# Screening the density of states near the Fermi level of crystals that contain yttrium

The search covers 14 crystals that contain yttrium, looking for a density of states near the Fermi level of 0.33 states/eV per atom with a tolerance of 0.04 states/eV per atom. Each candidate is calculated separately with r2SCAN in the unnamed code.

Values of the mean nearest-neighbour distance, known from earlier calculations, are given for each candidate in the table below.

| candidate | structure | mean nearest-neighbour distance (Å) |
|---|---|---|
| YScSi | I4/mmm | 2.9279 |
| Y3Mg3Ag2Hg | Amm2 | 2.9192 |
| Y6MgAg | P-6m2 | 3.3623 |
| YCu5 | P6/mmm | 2.5471 |
| Y2BiO2 | I4/mmm | 2.4911 |
| YPt2Ge2 | P4/nmm | 2.6225 |
| LiY6Al | P-6m2 | 3.3271 |
| KYCuO3 | Imm2 | 2.0588 |
| YSi2 | I4/mmm | 2.4221 |
| YGaAu | P6_3/mmc | 2.7772 |
| LiY3Mg3Ag2 | Amm2 | 2.9196 |
| YAgSn | P6_3mc | 2.8875 |
| YSc3N | Pm-3m | 2.5150 |
| YZnSn | P6_3/mmc | 2.8307 |

Earlier results show a trend among crystals that contain yttrium: the mean nearest-neighbour distance and the density of states near the Fermi level mostly rise together, so a larger mean nearest-neighbour distance points to a higher density of states near the Fermi level. The candidates are chosen accordingly.

First, YSc3N is calculated, giving a density of states near the Fermi level of 1.75 states/eV per atom. Since the result exceeds the target, the next choice is KYCuO3, whose mean nearest-neighbour distance of 2.0588 Å is smaller. It yields 0.15 states/eV per atom. This is too low, so a crystal with a larger mean nearest-neighbour distance is next: YSi2, with 2.4221 Å. It gives 0.32 states/eV per atom. The search therefore ends here, with this crystal as the one sought.